Question: at which share of C replaced by Si does the mean nearest-neighbour distance of KLaC2O6 (Pmn2_1) reach 1.62 Å, within 0.01 Å? Answered with SevenNet-0 calculations in SevenNet. The available settings are 0, 25, 75 and 100 %, and no runs can be made at other values.

First run at 0 %: 1.57 Å. With the first run at one end of the range and its value too low, there is only one direction left to search. 25 % comes next and yields 1.62 Å. That lies close enough to the target of 1.62 Å, and the search stops here after two runs.